Finding a wanted formation energy among crystals of space group I4/mcm that contain tellurium

Which of 12 crystals of space group I4/mcm that contain tellurium reaches a formation energy of −0.3373 eV/atom, within 0.0300 eV/atom? r2SCAN calculations in GPAW test one candidate at a time.

The mean nearest-neighbour distance of every candidate is known from earlier calculations and listed below.

| candidate | mean nearest-neighbour distance (Å) |
|---|---|
| GaHgTe2 | 2.8379 |
| GaTlTe2 | 2.8458 |
| InTe | 3.0170 |
| NaInTe2 | 3.0047 |
| InTlTe2 | 3.0269 |
| KInTe2 | 3.0419 |
| CdPbTe2 | 3.0215 |
| GaCuTe2 | 2.7935 |
| AlTlTe2 | 2.8403 |
| RbInTe2 | 3.0527 |
| GaAgTe2 | 2.8061 |
| LiGaTe2 | 2.8241 |

Earlier results for crystals of space group I4/mcm that contain tellurium show that a larger mean nearest-neighbour distance mostly goes with a lower formation energy, which guides the choice. The search starts with LiGaTe2, which gives −0.6272 eV/atom. Since the result falls short of the target, the next candidate is chosen with a smaller mean nearest-neighbour distance. This is GaCuTe2, with a mean nearest-neighbour distance of 2.7935 Å, and its calculation yields 0.1161 eV/atom. From the last two results, a straight line points to a mean nearest-neighbour distance near 2.8122 Å. GaAgTe2 is nearest among those left, with 2.8061 Å, and gives −0.1316 eV/atom. Outcome: none. By the search rule and the results so far, the mean nearest-neighbour distance should lie between 2.8061 Å and 2.8241 Å. No remaining candidate has a mean nearest-neighbour distance in that interval. The nearest value came from GaAgTe2 (−0.1316 eV/atom).